The aim was to find the pressure for which the lattice parameter b of TaVO5 (P2/m) equals 3.6367 Å within 0.0080 Å. All runs used vdW-DF-cx in SIESTA. Calculations are available only at the following settings: 0, 2.5, 5 and 10 GPa.

The first setting, 0 GPa, gives a value of 3.6657 Å. Because pressure usually shortens the lattice parameters, a value that is too high indicates on which side the target lies. The next run was therefore made at 5 GPa and yielded 3.6071 Å. The straight line through the last two points meets the target at roughly 2.5 GPa. We therefore ran 2.5 GPa, the nearest available setting, and obtained 3.6333 Å. The result is within the tolerance, so no further runs were required.